Among 11 crystals that contain magnesium, we searched for one with a mean nearest-neighbour distance of 2.15 Å, within 0.03 Å, calculating one candidate at a time with GPAW at the revPBE level. The table below gives the known mean atomic mass for all candidates.

```
candidate  structure  mean atomic mass (u)
MgSe       rock salt                    52
MgTl2C2        P-3m1                    91
MgO         wurtzite                    20
MgBe2As2       P-3m1                    38
MgNi3C         Pm-3m                    42
MgO        rock salt                    20
MgSnTe2       P4/mmm                   100
MgZn2SeS2       P3m1                    50
MgZnO2          R-3m                    30
LiMgPtSn       F-43m                    86
MgGeSeS          R3m                    52
```

Among crystals that contain magnesium, a higher mean atomic mass has mostly gone with a larger mean nearest-neighbour distance in earlier results, and the choice of candidates is guided by this.

1. Calculated first, MgGeSeS has a mean nearest-neighbour distance of 2.69 Å.
2. As the result is too high, MgO (wurtzite) was taken next because of its lower mean atomic mass, 20 u, and it gives 2.01 Å.
3. On a linear estimate, the target should be met at a mean atomic mass near 27 u. MgZnO2, with a mean atomic mass of 30 u, is the nearest of the remaining crystals and gives 2.15 Å.

The search therefore ends with this crystal, which is the one that was sought.